At what pressure does Na2S (antifluorite) reach a lattice parameter a of 6.62 Å, within 0.02 Å? I addressed this with a series of PBE calculations in CP2K 2026.2. Calculations can be carried out only at the following settings: 0, 2, 4 and 8 GPa.

I began at 8 GPa and obtained 6.20 Å. It is known that pressure usually shortens the lattice parameters. As my value so far was too low, I moved to 4 GPa, where the calculation gave 6.37 Å. A linear estimate from the last two runs places the target near -1.9 GPa. I therefore ran at 0 GPa, the closest setting available, and obtained 6.62 Å. With this value inside the tolerance, I stopped the search after three runs in total.

All runs described above are collected below in the order in which they were made.

| pressure (GPa) | a (Å) |
|---|---|
| 8 | 6.20 |
| 4 | 6.37 |
| 0 | 6.62 |